# Searching films that contain iron for a chosen density of states near the Fermi level

Calculations with PBE in SIESTA search 10 films that contain iron for a density of states near the Fermi level of 1.07 states/eV per atom, within 0.02 states/eV per atom, one candidate at a time. Earlier calculations supply the mean nearest-neighbour distance for all candidates, and the table below lists them.

| candidate | crystal structure | film | mean nearest-neighbour distance (Å) |
|---|---|---|---|
| Fe2CoNi(110) | P4/mmm | 8.1 Å | 2.406 |
| Mn2Fe5Ni7(001) | – | 9 Å, Mn at the surface | 2.460 |
| Fe3Ni5Cu2(110) | – | 9 Å, Cu at the surface | 2.473 |
| FeNi(101) | – | 8 Å, Fe at the surface | 2.471 |
| FeNi2Ru(101) | – | 8 Å, Ru at the surface | 2.509 |
| Fe3Ni5Ru2(110) | – | 9 Å, Ru at the surface | 2.493 |
| FeCo(110) | – | 10 Å, Fe at the surface | 2.425 |
| Ga2Fe3Co5(110) | – | 10 Å, Ga at the surface | 2.420 |
| BeFeNi2(110) | P4/mmm | 7.2 Å | 2.279 |
| Fe5Ni7Cu2(001) | – | 9 Å, Cu at the surface | 2.449 |

Among films that contain iron, a larger mean nearest-neighbour distance mostly goes with a higher density of states near the Fermi level, as earlier results show. The search uses this to pick candidates.

A calculation for Fe2CoNi(110), the first candidate, yields 0.74 states/eV per atom. To raise the result, the next candidate is FeNi2Ru(101), whose mean nearest-neighbour distance of 2.509 Å is larger. It gives 1.07 states/eV per atom. This meets the target of 1.07 states/eV per atom, so this crystal is the one sought.